# Finding the biaxial strain in the (0001) plane that gives InCuO2 (P6_3/mmc) the wanted density

At which biaxial strain in the (0001) plane does the density of InCuO2 (P6_3/mmc) reach 6.831 g/cm³, within 0.020 g/cm³? I ran LDA calculations in the unnamed code to find out. The runs are limited to the following settings: -3.6, -2.4, -1.2 and 0 %.

Starting point 0 %, result 6.616 g/cm³. The value so far is too low. Since stretching a crystal usually lowers its density, the next run goes to -2.4 %, which gives 6.837 g/cm³. Good enough. The search ends here, after two runs in total.